At what biaxial strain in the (0001) plane does the mean nearest-neighbour distance of Mg5Zn3O8 (R3m) come to 2.1153 Å, within 0.0010 Å? To find out, calculations were run with rigid-ion Morse in LAMMPS 22 Jul 2025. Calculations are available only at the settings -1, -0.5, 0, +0.5 and +1 %.

Starting at +0.5 %, the calculation produces 2.1102 Å. It is established that stretching a crystal usually moves its atoms apart. Since the value so far is too low, the search moved to +1 %, where the calculation gave 2.1153 Å. This is close enough to the target of 2.1153 Å, and the search stops.